At which share of Nb replaced by Ti does Nb3Al8 (C2/m) attain a shear modulus of 66.41 GPa (tolerance 1.00 GPa)? This is addressed with PET-OMat-S calculations performed in UPET 0.3.1. Calculations are available only at the following settings: 0, 33.3, 66.7 and 100 %.

The first setting, 0 %, yields 86.93 GPa. With the first result, obtained at the end of the range, exceeding the target, the remaining candidates all lie on one side. 33.3 % follows and yields 80.42 GPa. Since the previous step was too small, the next setting is 66.7 %, with 75.68 GPa.

The target is not yet reached, though the direction is correct. At 100 % the result is 65.87 GPa. This meets the target of 66.41 GPa within tolerance, and the search stops. Interpolation between runs gives exactly 66.41 GPa at about 98.2 %.